**Finding a given band gap within crystals of space group I-42m**

Which of 14 crystals of space group I-42m has a band gap of 2.1 eV, within 0.2 eV? The band gap is calculated with r2SCAN+rVV10 in the unnamed code, one candidate at a time. Each candidate's mean atomic mass is known in advance and listed below.

```
candidate   mean atomic mass (u)
SrCaSn2O6                     46
Be3CdO4                       25
Ag2WSe4                      102
MgBe3O4                       14
Ca2AlAgTe4                    91
LaYGa2O6                      46
AlNi2AgTe4                    95
Zn2AlAgTe4                    97
CdCu2SnTe4                   109
AlGaAg2S4                     55
TiTa2SnO8                     55
KZr2BiO6                      53
ZrHf3O8                       63
Li3PS4                        23
```

Among crystals of space group I-42m, earlier results link a higher mean atomic mass to a smaller band gap in most cases. The search uses this.

The first candidate is Be3CdO4, with a band gap of 3.6 eV.

This is too high, so the next candidate has a higher mean atomic mass: KZr2BiO6, at 53 u. It gives 2.8 eV.

Too high, so the search moves to a higher mean atomic mass and takes ZrHf3O8 (63 u), which yields 5.0 eV.

The result for ZrHf3O8 moved away from the target, against the rule of thumb, so the mean atomic mass is not all that counts. The search goes on. A higher mean atomic mass should lower the result, so CdCu2SnTe4 (109 u) follows and gives 0.2 eV.

A linear estimate gives a mean atomic mass of about 91 u for the target. Among those left, Ca2AlAgTe4 with 91 u is closest, and its value is 2.0 eV.

This is the crystal the search was looking for.